**Picking a crystal by its minimum direct gap among crystals of space group P4/mmm**

The task: find, among 10 crystals of space group P4/mmm, a crystal whose minimum direct gap is 1.90 eV within 0.06 eV. We run WC in GPAW, one candidate at a time. Before these calculations, the structures had been relaxed with PBE. Listed below is the known mean atomic mass for each of the candidates.

| candidate | mean atomic mass (u) |
|---|---|
| CaMgF4 | 23.4 |
| LiTlBr2 | 92.8 |
| HfAl2SnO6 | 44.7 |
| Sr2ZrHfO6 | 54.1 |
| HfAl2GeO6 | 40.1 |
| HfAl2PbO6 | 53.6 |
| HfSnPb2O6 | 80.8 |
| NaLiBr2 | 47.4 |
| ZrHfSn2O6 | 60.3 |
| Ba4Ti5PbO15 | 49.4 |

The choice follows a trend seen for crystals of space group P4/mmm. Earlier results show that a higher mean atomic mass mostly comes with a smaller minimum direct gap.

Starting with HfAl2SnO6, we get 2.17 eV.

Above the target, so a higher mean atomic mass is next: Ba4Ti5PbO15 with 49.4 u. Result: 1.94 eV.

So this crystal is the one we were looking for.